**A crystal with a chosen longitudinal speed of sound among crystals of space group F-43m**

The question is which of 12 crystals of space group F-43m has a longitudinal speed of sound of 4.976 km/s, to within 0.300 km/s. We answer it with PBEsol calculations in VASP 6.6.1, one candidate at a time.

For each candidate, the mean nearest-neighbour distance is known from earlier calculations and appears in the table below.

```
candidate   mean nearest-neighbour distance (Å)
TiCu4Ag                                  2.5341
KAl2Ga                                   3.0267
AlAgPtRu                                 2.6657
TaRuW2                                   2.7254
Sc4ZnCdO8                                2.0770
BaSrScTaO6                               2.1769
Si7PbC8                                  1.9073
HfGeO4                                   1.7687
CsKPdF6                                  2.1762
Si7SnC8                                  1.9018
MgSc4ZnSe8                               2.5476
Si7GeC8                                  1.8909
```

Among crystals of space group F-43m, a larger mean nearest-neighbour distance mostly goes with a lower longitudinal speed of sound in earlier results. We use this trend to choose the next candidate.

1. Starting with KAl2Ga, we find a longitudinal speed of sound of 3.777 km/s.
2. Since the result is too low, the next candidate has a smaller mean nearest-neighbour distance. For TaRuW2 (2.7254 Å), we obtain 5.161 km/s.

With this result, the search finds the crystal that matches the target of 4.976 km/s.